For SiGe3O8 (P2), the biaxial strain in the (001) plane is sought at which the volume per atom equals 8.84 Å³ within 0.01 Å³. The search uses r2SCAN as implemented in VASP. Calculations can be run only at the following settings: -1, -0.5, 0, +0.5 and +1 %.

At 0 %, the starting point, the result is 8.78 Å³. It is known that stretching a crystal usually gives it more volume. With the present value too low, the search therefore moves to +0.5 %, which returns 8.84 Å³. That lies within tolerance of the target of 8.84 Å³, and the search stops after two runs.